Task: find the pressure at which Cu2AgSn (F-43m) has a density of 10.010 g/cm³, within 0.050 g/cm³. The runs use PBEsol in SIESTA 5.4.2. The choice of setting is limited to 0, 4, 8 and 16 GPa.

The calculation at 0 GPa comes first. It gives 9.467 g/cm³. So far the value is too low. Since pressure raises the density, we move to 8 GPa. The result is 10.012 g/cm³. The value lies within the tolerance, so we stop. By interpolation, the exact value of 10.010 g/cm³ lies at about 7.97 GPa.